# Selection among crystals of two elements of a crystal with a prescribed minimum direct gap

One of 10 crystals of two elements with a minimum direct gap of 0.58 eV, within a tolerance of 0.06 eV, is sought. The candidates are calculated in turn with rSCAN, using GPAW 26.7.0. Relaxation of the crystal structures had been carried out with r2SCAN+D3(BJ) before the present calculations were made.

The table below lists the known mean atomic mass of each candidate.

| candidate | structure | mean atomic mass (u) |
|---|---|---|
| SnS2 | Ibam | 60.94 |
| AlCl3 | C2/m | 33.33 |
| TeI2 | rutile | 127.13 |
| SiS2 | P4_2/nmc | 30.74 |
| HgI | I4/mmm | 163.75 |
| Bi2Se3 | R-3m | 130.97 |
| GaS | P6_3/mmc | 50.89 |
| PI3 | P6_3 | 102.92 |
| AsI3 | P6_3 | 113.91 |
| Te2C | Pa-3 | 89.07 |

In earlier results for crystals of two elements, the minimum direct gap mostly falls as the mean atomic mass rises, a higher mean atomic mass going with a smaller minimum direct gap. This trend guides the selection.

The search begins with SnS2, and its minimum direct gap is found to be 2.42 eV. To lower the result, a crystal with a higher mean atomic mass is required, and AsI3, with 113.91 u, is selected. It gives 2.23 eV. A crystal with a higher mean atomic mass is needed because the last value is too high. The choice falls on Bi2Se3 (mean atomic mass 130.97 u), which gives 0.59 eV. The target of 0.58 eV is met within the tolerance, and the search among the crystals ends here.